## Search over pressure for a target minimum direct gap of BaSrHfTiO6 (F-43m)

Using SIESTA 5.4.2 with PBE, we change the pressure for BaSrHfTiO6 (F-43m) until its minimum direct gap lies within 0.010 eV of 2.660 eV. The calculations use structures relaxed previously with PBEsol. Runs can be done only at 0, 5, 10, 15 and 20 GPa.

A first calculation at 20 GPa yields 2.705 eV.

Since the first run, at an extreme setting, came out too high, the search can only move in one direction. 10 GPa is next and yields 2.607 eV.

A straight line through the last two results points to roughly 15.4 GPa. We take 15 GPa, the nearest setting available, and get 2.659 eV.

The result is close enough to 2.660 eV, and the search ends here.